**Searching crystals that contain lithium for a target band gap**

We search 10 crystals that contain lithium for a band gap of 0.9 eV, allowing 0.1 eV. One candidate at a time is calculated with PBEsol in VASP 6.6.1. From earlier calculations, the candidates have the following mean nearest-neighbour distances:

| candidate | structure | mean nearest-neighbour distance (Å) |
|---|---|---|
| LiH | rock salt | 1.986 |
| Li3N | ReO3 type | 1.928 |
| LiAg3 | I4/mmm | 2.819 |
| Li5ReO6 | C2/m | 1.957 |
| Li4PbP2 | R-3m | 2.524 |
| Na2LiCo3O6 | C2/m | 1.992 |
| LiZnPtSn | F-43m | 2.729 |
| Li2InPTe | P4/mmm | 2.588 |
| NaLiCu2O2 | Immm | 1.920 |
| LiIn2BiSeS | Imm2 | 2.576 |

The choice of candidate rests on a trend from earlier results for crystals that contain lithium. Those with a larger mean nearest-neighbour distance mostly show a smaller band gap.

1. Starting with NaLiCu2O2, the band gap comes out as 1.5 eV.
2. The result is too high. With a larger mean nearest-neighbour distance of 1.992 Å, Na2LiCo3O6 is next and gives 0.9 eV.

That meets the tolerance. The search ends here after two runs.